Which of 12 crystals of space group Cmcm has a band gap on the k-point mesh of 2.84 eV? A deviation of up to 0.10 eV is accepted. The band gap on the k-point mesh is computed with PBE+U in VASP, for one crystal after another. A gap below 0.1 eV counts as zero. The search uses the known mean atomic mass of each candidate, given below.

| candidate | mean atomic mass (u) |
|---|---|
| EuRu2GeC | 88 |
| CsK2Fe2O4 | 43 |
| Gd3Mn2Ge3 | 100 |
| Cs2KMn2O4 | 53 |
| BaVSi2O7 | 32 |
| GdDy2NbO7 | 62 |
| K3MnCuO4 | 33 |
| RbHfFeF7 | 45 |
| EuGa2Ge4 | 83 |
| Ho3Mn2O7 | 60 |
| RbLi2FeO3 | 29 |
| Na2Nb2MnO7 | 33 |

For crystals of space group Cmcm, earlier results show a trend. Where the mean atomic mass is higher, the band gap on the k-point mesh is mostly smaller. The choice of candidates follows this trend.

The first candidate is CsK2Fe2O4. Its band gap on the k-point mesh comes out as 0.99 eV.

The result lies below the target. The search moves to a lower mean atomic mass. The next candidate is RbLi2FeO3, with 29 u. It yields 3.01 eV.

The linear estimate through the last two points is a mean atomic mass of about 30 u. No remaining candidate matches it exactly. BaVSi2O7 is nearest, at 32 u, and gives 2.88 eV.

This is the crystal the search was looking for. It was found after three runs.